## Which share of O replaced by S gives ZnO (wurtzite) the wanted maximum zone-centre vibration frequency

The task is to find the share of O replaced by S that gives ZnO (wurtzite) a maximum zone-centre vibration frequency of 522.93 cm⁻¹ within 3.00 cm⁻¹. Each run is a PBEsol calculation in the unnamed code. We can run the calculations at 0, 12.5, 50, 75 and 100 % and at no other setting.

Starting at 75 %, the result is 449.78 cm⁻¹. The result lies below the target, so a second point is needed to find the direction. At 12.5 % the value is 523.50 cm⁻¹. That is within the tolerance, so the search stops here. Interpolated, the exact target of 522.93 cm⁻¹ corresponds to about 13.0 %.